Control of strain normal to the plane in FeNi2Pt (Pmmm) by biaxial strain in the (001) plane

This section searches for the biaxial strain in the (001) plane that gives FeNi2Pt (Pmmm) a strain normal to the plane of -1.0 %, with a tolerance of 0.2 %. All runs use LDA, as implemented in VASP. The available settings are limited to -2.4, -1.2, +1.2 and +2.4 %.

We start at -2.4 %, which gives 2.6 %. So far the value is too high. The next setting, -1.2 %, is chosen on the side indicated by the fact that a crystal that is stretched in a plane usually gets thinner across it, and it gives 1.2 %. Drawing a straight line through the last two results gives about +0.7 % for the target. We use +1.2 %, the nearest available setting, and obtain -1.1 %. This meets the target of -1.0 % within the tolerance, and no further runs are needed.

Below, the runs described in this section are listed in the order of execution.

| strain (%) | normal strain (%) |
|---|---|
| -2.4 | 2.6 |
| -1.2 | 1.2 |
| 1.2 | -1.1 |